We want to find the biaxial strain in the (0001) plane at which the minimum direct gap of MgPb2SeS2 (P-3m1) comes to 0.52 eV, to within 0.01 eV, using LDA (VWN) calculations in FLEUR. We did not relax the structures with the same method. They had been relaxed with PBEsol before these calculations. The calculations can be done at 0, +1, +2 and +3 % and at no other settings.

Our first calculation was done at 0 %. It gives 0.66 eV.
The first run already used the setting at the end of the range, and its value came out too high. Only settings on one side remain, so the next run used +2 %, which gave 0.56 eV.
A linear estimate from the two most recent runs gives about +2.8 %. The nearest available setting is +3 %, which yields 0.52 eV.
This lies close enough to the target value of 0.52 eV, so no further runs are needed.